Using PBE in VASP, we searched for the biaxial strain in the (001) plane at which the density of PdPt (P4/mmm) equalled 16.34 g/cm³ within 0.01 g/cm³. Runs could be carried out only at -0.75, 0, +0.75 and +1.5 %, so the search was restricted to these settings.

At +1.5 %, the first calculation gave 16.12 g/cm³. Given a value that was too low, and given that stretching a crystal usually lowers its density, the search moved to +0.75 %. The calculation returned 16.19 g/cm³. The linear estimate from the last two runs was about -0.86 %. The closest setting available was -0.75 %, and it gave 16.34 g/cm³. This was within the tolerance of the target, and the search ended after three runs.